The aim was to find the biaxial strain in the (0001) plane that brings the minimum direct gap of Al2AsP (P3m1) to 1.67 eV, within a tolerance of 0.03 eV, on the basis of PBEsol calculations carried out in Quantum ESPRESSO. Runs can be carried out only at 0, +1.2, +2.4 and +3.6 %, with no intermediate settings.

Starting at 0 %, we obtain 1.85 eV. With the first run placed at one end of the range of settings and its result too high, all remaining candidates lie on a single side. Among them, +1.2 % comes next, and it gives 1.67 eV. This value is within the tolerance, so the search ends after two runs.